The task is to find the pressure at which Cu3SeO2 (P-6m2) has a mean nearest-neighbour distance of 1.9241 Å, within 0.0010 Å, using PBEsol in VASP. The choice is limited to 0, 2.5, 5 and 7.5 GPa, since runs are possible only there.

The first result, at 0 GPa, is 1.9326 Å.

So far the result is too high, and pressure usually brings the atoms closer together. The search therefore continues with 2.5 GPa, giving 1.9245 Å.

This is within the tolerance, so the search ends after two runs.